# SnS2 (P6_3mc): tuning the mean nearest-neighbour distance through the shear strain between [1-100] and [11-20]

Calculations with r2SCAN+D3(BJ)-ATM in the unnamed plane-wave code are used to find a shear strain between [1-100] and [11-20] for SnS2 (P6_3mc). At that setting, the mean nearest-neighbour distance should equal 2.5601 Å within 0.0008 Å. Calculations are available only at the following settings: 0, +0.75, +1.5 and +2.25 %.

The first setting is 0 %. It gives 2.5704 Å. The value from the first run is too high. That run used the outermost setting, so nothing lies further in that direction. We therefore turn to +1.5 %, and obtain 2.5600 Å. This is within the tolerance. No further run is needed.